Which of 9 crystals of space group I4_1/a has a band gap of 2.80 eV, within 0.06 eV? The band gap is calculated for one candidate at a time with PBE in SIESTA 5.4.2.

For each candidate, the table lists the mean nearest-neighbour distance obtained in earlier calculations.

| candidate | mean nearest-neighbour distance (Å) |
|---|---|
| SrWO4 | 1.9385 |
| NbAlO4 | 1.8381 |
| TaAlO4 | 1.8402 |
| BaWO4 | 1.9688 |
| KTcO4 | 1.9204 |
| BiAsO4 | 1.8733 |
| YNbO4 | 1.9668 |
| LaNbO4 | 1.9903 |
| SrMoO4 | 1.9298 |

A guide for the search comes from earlier results for crystals of space group I4_1/a. Within this group, a larger mean nearest-neighbour distance mostly goes with a larger band gap. Starting with BaWO4, the calculated band gap is 4.58 eV. Because the last result exceeds the target, TaAlO4 is taken next for its smaller mean nearest-neighbour distance of 1.8402 Å. Its result is 3.52 eV. The value is too high, so the search turns to a smaller mean nearest-neighbour distance: NbAlO4, at 1.8381 Å, gives 2.82 eV. This value satisfies the tolerance, and the search among the crystals stops with this one.